Share of Ti replaced by Hf as a control on the Poisson's ratio of TiB2 (P6/mmm)

The question here concerns TiB2 (P6/mmm): for what share of Ti replaced by Hf is its Poisson's ratio equal to 0.1491, within 0.0020? I address it with PET-OMAD-S, as implemented in UPET. Calculations are available only at the following settings: 0, 33.3, 66.7 and 100 %.

The run at 33.3 %, with which I began, gives 0.1207. Being below the target, this result calls for a second run to establish the direction. At 100 % I obtain 0.1480. The result falls within the tolerance, and two runs were enough to reach it.